## Matching a wanted electron affinity within sheets that contain iodine

Among 11 sheets that contain iodine, we look for one with an electron affinity of 3.99 eV, within 0.10 eV. Each candidate is calculated in turn with PBE+D3(BJ) in VASP.

Earlier calculations give the band gap of each candidate:

\begin{tabular}{lrr}
\hline
candidate & form & band gap (eV) \\
\hline
CuAgI2 & 2 layers & 1.46 \\
CrI2 & single layer & 0.18 \\
NaGeI3 & single layer & 2.81 \\
CaMg2I6 & 2 layers & 3.58 \\
PbI2 & 4 layers & 2.28 \\
LiAuI4 & 2 layers & 0.65 \\
YIO & single layer & 3.53 \\
NbI2O & 2 layers & 0.77 \\
BiI3 & 4 layers & 2.39 \\
LiIO4 & 3 layers & 1.97 \\
SnPbI6 & single layer & 0.79 \\
\hline
\end{tabular}

The choice of candidate follows a pattern seen earlier for sheets that contain iodine. Where the band gap is larger, the electron affinity is mostly smaller.

First comes NaGeI3, whose electron affinity is 3.17 eV. The result is below the target. We turn to LiIO4, whose band gap is smaller at 1.97 eV, and obtain 6.70 eV. A straight line through the last two results puts the target at a band gap of about 2.61 eV. Of the remaining candidates, BiI3 comes nearest, with 2.39 eV, and it gives 3.95 eV. This result lies within the tolerance, which identifies the crystal being searched for.